# Selecting from crystals that contain potassium by effective electron mass

Task: among 12 crystals that contain potassium, identify one whose effective electron mass is 0.08 mₑ to within 0.02 mₑ. The effective electron mass is obtained with PBE calculations in VASP, one crystal at a time.

The candidates and their band gaps, as found in earlier calculations, are given in the table.

| candidate | structure | band gap (eV) |
|---|---|---|
| K2Zn3P2Br2 | Ima2 | 2.16 |
| K2MgSiO4 | F-43m | 2.82 |
| K2SnI6 | P4/mnc | 0.66 |
| K2AgBi | Cmcm | 0.70 |
| K3NaH4 | Pmmm | 2.85 |
| KLiNbBiO6 | R3 | 0.80 |
| CsK3Se6 | Cm | 0.72 |
| KZr2AlO6 | Amm2 | 3.26 |
| CsRb2KI2Br2 | I-4m2 | 3.81 |
| K2ZrWCl6 | P-3m1 | 0.42 |
| KYTi2O6 | Amm2 | 2.29 |
| K2SrSnCl6 | P4/mmm | 1.72 |

For crystals that contain potassium, earlier results show the effective electron mass is mostly larger where the band gap is larger. That points the way.

Candidate 1 is K2SrSnCl6, with an effective electron mass of 0.29 mₑ. Too high. We therefore take CsK3Se6, whose band gap is smaller (0.72 eV), and obtain 0.54 mₑ. Against expectation, CsK3Se6 moved away from the target. The band gap is therefore not decisive on its own. The search continues. Since the value exceeds the target, we choose a smaller band gap: K2ZrWCl6 (0.42 eV), which gives 0.09 mₑ. This is the crystal we were looking for, so the search ends here.